Which of 8 point defects in crystals that contain arsenic has a maximum gap near the Fermi level of 0.74 eV, within 0.03 eV? The maximum gap near the Fermi level was calculated for one candidate at a time with PBEsol in VASP. The distance to the site's neighbours of each candidate is known from earlier calculations and is listed in the table below.

\begin{tabular}{lrrr}
\hline
candidate & crystal structure & defect & mean distance to neighbours (Å) \\
\hline
Ga3AsP2 & P3m1 & Si-doped, cell of 24 atoms & 2.3749 \\
Al4Ga2As3P3 & Pm & S-doped, cell of 24 atoms & 2.4455 \\
Ga3As2P & P6\_3mc & In-doped, cell of 36 atoms & 2.5777 \\
As2S3 & – & Se-doped, sheet, cell of 20 atoms & 2.4188 \\
SrCaAsI & Pmm2 & 25\% Ag, +1\% biaxial strain in the (001) plane & 2.4504 \\
AlGa3Sb2As2 & P-4m2 & 16.7\% Zn & 2.4649 \\
AlGaAsP & P3m1 & Si-doped, cell of 32 atoms & 2.3575 \\
GaAlAs2 & F-43m & 25\% Sn & 2.6313 \\
\hline
\end{tabular}

Within point defects in crystals that contain arsenic, the distance to the site's neighbours and the maximum gap near the Fermi level have mostly moved in opposite directions in earlier results, those with a larger distance to the site's neighbours having a smaller maximum gap near the Fermi level. The next candidate is chosen accordingly.

The search begins with AlGa3Sb2As2 with 16.7% Zn, which gives 0.32 eV.

The value lies below the target. Si-doped Ga3AsP2, whose distance to the site's neighbours is smaller at 2.3749 Å, is therefore calculated next and gives 1.03 eV.

Linear estimate from the last two points: target at a distance to the site's neighbours of about 2.4117 Å. Closest remaining candidate: Se-doped As2S3, at 2.4188 Å. Result: 2.10 eV.

With Se-doped As2S3, the result departed from the target despite the rule of thumb. Other factors besides the distance to the site's neighbours evidently play a part, and the search goes on. To lower the result, a candidate with a larger distance to the site's neighbours is needed. SrCaAsI with 25% Ag, at 2.4504 Å, gives 0.76 eV.

This is the crystal that was looked for, and the search concludes after four runs.